Worked example: searching crystals that contain ruthenium for a target maximum zone-centre phonon frequency without LO shift

Here is a search problem. Which of these 8 crystals that contain ruthenium has a maximum zone-centre phonon frequency without LO shift of 230.79 cm⁻¹ to within 10.00 cm⁻¹? We answer it with the unnamed code at the PBEsol level, one candidate after another.

The table below gives the mean atomic mass of each candidate, which is known beforehand.

| candidate | structure | mean atomic mass (u) |
|---|---|---|
| Sc3Al3Ga2Ru | P-62m | 50.7 |
| ZrHfRuN3 | P3m1 | 68.8 |
| TiCuRuW | P4mm | 99.1 |
| ZrNbRuC | P-6m2 | 74.3 |
| NbPtIrRu | P4mm | 145.3 |
| TiCu4Ru | F-43m | 67.2 |
| Al3Ru2 | P-3m1 | 56.6 |
| MgRu2 | cubic Laves | 75.5 |

For crystals that contain ruthenium, earlier results show the mean atomic mass and the maximum zone-centre phonon frequency without LO shift mostly moving in opposite directions, so a higher mean atomic mass suggests a lower maximum zone-centre phonon frequency without LO shift. That guides our choice.

1. As a first try we take TiCuRuW. The calculated maximum zone-centre phonon frequency without LO shift is 270.03 cm⁻¹.
2. Too high a result points to a higher mean atomic mass, and NbPtIrRu, at 145.3 u, is calculated next, yielding 229.75 cm⁻¹.

The result is close enough, so the search can stop here with this crystal.